Searching crystals with the rock-salt structure that contain arsenic for a target mean nearest-neighbour distance

Below, 9 crystals with the rock-salt structure that contain arsenic are examined one at a time until one has a mean nearest-neighbour distance within 0.010 Å of 2.744 Å. Each mean nearest-neighbour distance is calculated with PET-MAD-S 1.6 in UPET 0.3.1. Before the search, we already know the mean atomic mass of each candidate, as listed below.

```
candidate  mean atomic mass (u)
InAs                         95
NbAs                         84
BAs                          43
ScAs                         60
AlAs                         51
GaAs                         72
GeAs                         74
SnAs                         97
LaAs                        107
```

Earlier results for crystals with the rock-salt structure that contain arsenic show that those with a higher mean atomic mass mostly have a larger mean nearest-neighbour distance. This guides the choice of the next candidate. First we calculate AlAs, which gives 2.636 Å. Too low. Moving to a higher mean atomic mass, the search takes ScAs, at 60 u, which returns 2.742 Å. So this is the crystal that was looked for, and no further candidates need to be checked.